The aim was to find which of 11 lutetium-doped crystals had a change in volume per atom of −0.657 %, within 0.100 %. The change in volume per atom was calculated with PET-MAD-S 1.6 in UPET, one candidate at a time.

Earlier calculations had already given the distance to the site's neighbours of every candidate. These values were as follows.

| candidate | crystal structure | defect | mean distance to neighbours (Å) |
|---|---|---|---|
| LiInAg2 | Heusler | Lu-doped, cell of 32 atoms | 3.04 |
| YB6 | Pm-3m | Lu-doped, cell of 56 atoms | 3.01 |
| ScB2 | P6/mmm | Lu-doped, cell of 54 atoms | 2.55 |
| BaSrBi6 | P4/mmm | Lu-doped, cell of 32 atoms | 3.42 |
| MoP | WC type | Lu-doped, cell of 36 atoms | 2.56 |
| CaMgZn4As4 | P2/m | Lu-doped, cell of 40 atoms | 2.89 |
| YGe3 | Cmcm | Lu-doped, cell of 32 atoms | 3.01 |
| PbTe | rock salt | Lu-doped, cell of 32 atoms | 3.10 |
| CdS | zinc blende | Lu-doped, cell of 32 atoms | 2.55 |
| ZrSO | P4/nmm | Lu-doped, cell of 24 atoms | 2.26 |
| SrCu4As2 | R-3m | Lu-doped, cell of 28 atoms | 3.21 |

Among lutetium-doped crystals, a larger distance to the site's neighbours had mostly gone with a smaller change in volume per atom in earlier results, and the candidates were chosen accordingly. The search started with Lu-doped SrCu4As2, for which the result was −3.049 %. The value lay below the target. Lu-doped MoP, with a smaller distance to the site's neighbours of 2.56 Å, was calculated next and gave 1.758 %. From the last two results, a straight line gave a distance to the site's neighbours of roughly 2.89 Å for the target. Lu-doped CaMgZn4As4, with 2.89 Å, was nearest among those left and gave −0.665 %. This crystal met the tolerance, and the search stopped after three runs.